# Finding the biaxial strain in the (001) plane that gives NbO2 (I4_1/amd) a chosen mean nearest-neighbour distance

We seek the biaxial strain in the (001) plane at which NbO2 (I4_1/amd) has a mean nearest-neighbour distance of 2.0016 Å, to within 0.0020 Å. The answer comes from PBE+D3(BJ)-ATM calculations run in the unnamed plane-wave code. Runs can be carried out at -1.5, -1, -0.5 and 0 %, and at no other setting.

The first setting tried is 0 %. It gives 2.0106 Å. The value so far is too high. It is known that stretching a crystal usually moves its atoms apart. The next run therefore uses -0.5 %, which gives 2.0005 Å.

With this value the target is reached within the tolerance. The search is complete. An interpolation between the runs places the exact value of 2.0016 Å near -0.446 %.